### Which pressure gives ZrN (rock salt) the volume per atom we want

The question is at which pressure the volume per atom of ZrN (rock salt) reaches 12.067 Å³, within 0.020 Å³. I answered it with RPBE calculations in SIESTA 5.4.2. At the moment the only settings I can compute are 0, 2.5, 5, 7.5 and 10 GPa.

The first run, at 7.5 GPa, gives 12.030 Å³. The current value is too low. The relevant fact here is that pressure lowers the volume per atom. Following it, the next setting is 5 GPa. That run gives 12.136 Å³. The search ends without a match. The results for 5 GPa and 7.5 GPa bracket 12.067 Å³, and there is no setting between these two. Still, neither is close enough. I would report 7.5 GPa, which gives 12.030 Å³ and is the closer of the two. A linear estimate puts the crossing at about 6.6 GPa.